Finding the right share of In replaced by Al for a chosen density in Sc3InN4 (R-3m)

At which share of In replaced by Al does the density of Sc3InN4 (R-3m) reach 5.47 g/cm³, give or take 0.06 g/cm³? Calculations with PBEsol in VASP 6.6.1 can answer that. Runs are possible at 0, 33.3, 66.7 and 100 %, and at no other settings.

At 100 %, the first calculation comes out at 4.32 g/cm³. The opening run sat at one end of the range of settings, and its value was too low. With only one direction left to explore, we move to 66.7 %, which produces 4.73 g/cm³.

A straight line through the last two runs reaches the target at about 7 %. The nearest available setting is 0 %, which gives 5.50 g/cm³. That is within the tolerance, so the search ends here after three runs.

All of the runs mentioned so far are collected below, in the order they were done.

\begin{tabular}{lr}
\hline
share replaced (\%) & density (g/cm³) \\
\hline
100 & 4.32 \\
66.7 & 4.73 \\
0 & 5.50 \\
\hline
\end{tabular}